### Finding the pressure that sets the effective electron mass of Sc2SeO2 (I4/mmm)

We ask at which pressure the effective electron mass of Sc2SeO2 (I4/mmm) reaches 3.354 mₑ, within 0.030 mₑ. PBEsol calculations in FLEUR answer this. Calculations are available only at 0, 5, 10 and 15 GPa.

Run one uses 0 GPa and gives 2.949 mₑ.

The search began at an end of the available settings. That result falls short of the target. The next candidate is 5 GPa, on the only side left. It yields 3.092 mₑ.

The last two runs suggest, by a straight line, about 14.2 GPa. The closest setting we can use is 15 GPa. It yields 3.622 mₑ.

A straight line through the last two runs reaches the target at about 9.9 GPa. The nearest available setting is 10 GPa. It gives 3.345 mₑ.

This is within the tolerance of the target, so the search stops.